Search among films with (110) faces that contain bismuth for a set surface energy

The task is to find a surface energy of 1.5 J/m², within 0.1 J/m², among 13 films with (110) faces that contain bismuth. Candidates are calculated one at a time using PBEsol in VASP 6.6.1. Below is the mean nearest-neighbour distance of each candidate, as obtained in earlier calculations.

```
candidate     crystal structure    film  mean nearest-neighbour distance (Å)
LaNiBi(110)        half-Heusler   9.4 Å                                 2.65
GeBiTe2(110)               P2/m  12.3 Å                                 2.87
LiBi(110)                P4/mmm   9.4 Å                                 3.03
CaBi2(110)                 Cmcm   9.1 Å                                 3.15
BiVO4(110)             I4_1/amd   7.7 Å                                 1.82
ZrCoBi(110)        half-Heusler   6.5 Å                                 2.57
Na3Bi(110)                Fm-3m  16.1 Å                                 3.20
NaBi(110)                P4/mmm   4.8 Å                                 3.20
LiPd2Bi(110)            Heusler   9.1 Å                                 2.67
ScBi(110)             rock salt  10.5 Å                                 2.93
PbBi(110)                P4/mmm   4.9 Å                                 3.19
TiCoBi(110)        half-Heusler   4.2 Å                                 2.29
GaBi(110)           zinc blende   4.5 Å                                 2.71
```

Earlier results for films with (110) faces that contain bismuth show that those with a larger mean nearest-neighbour distance mostly have a lower surface energy. This guides the choice of candidates. We begin with LiBi(110), which gives 0.5 J/m². Too low. The next choice is TiCoBi(110), whose mean nearest-neighbour distance of 2.29 Å is smaller, and its result is 1.5 J/m². This crystal falls within the tolerance and is therefore the match. The search took two runs.